## Which strain along [11-20] under uniaxial stress gives SiC (P-6m2) the wanted mean nearest-neighbour distance

This search looks for the strain along [11-20] under uniaxial stress that gives SiC (P-6m2) a mean nearest-neighbour distance of 1.780 Å, within 0.001 Å. Each run is a calculation with rev-vdW-DF2 in VASP. Runs were possible at a fixed set of values, namely -3, -2, -1 and 0 %.

At -3 %, the first calculation yields 1.765 Å. A known effect guides the next step: stretching a crystal usually moves its atoms apart. The value so far is too low. So the search moves to -2 %. That run gives 1.773 Å. A straight line through the last two runs reaches the target at about -1.1 %. The nearest available setting is -1 %, which gives 1.780 Å. It lies within the tolerance of the target. No further run is needed.